Matching a target volume per atom within a set of crystals that contain barium

We search 10 crystals that contain barium for one with a volume per atom of 31.4 Å³ within 0.8 Å³, calculating volume per atom with PBE in VASP for one candidate at a time. Known values of mean atomic mass for all candidates are as follows.

```
candidate      structure  mean atomic mass (u)
BaSr3I4O2             Cm                 93.98
BaSnS3              Imma                 70.44
Ba6Mg14NiCu8       Fm-3m                 59.70
Ba2LaNbSe6          C2/m                 98.03
BaNaPdH3        P6_3/mmc                 44.96
BaAg2S2            P-3m1                 83.44
Ba2SnPbAs2I2        Pmm2                125.53
Ba3Mg2Ta3Sb10       Amm2                123.39
BaSrCaMoO6         F-43m                 45.70
Ba2SrZr3O9        P4/mmm                 52.00
```

Candidates are ordered using a trend found earlier for crystals that contain barium, in which a higher mean atomic mass mostly goes with a larger volume per atom.

For Ba2SrZr3O9, the first candidate, the calculated volume per atom is 15.0 Å³. The last value lies below the target. Moving to a higher mean atomic mass, Ba2LaNbSe6 (98.03 u) is calculated, and 31.3 Å³ is obtained. This crystal meets the criterion. The search ends after two runs.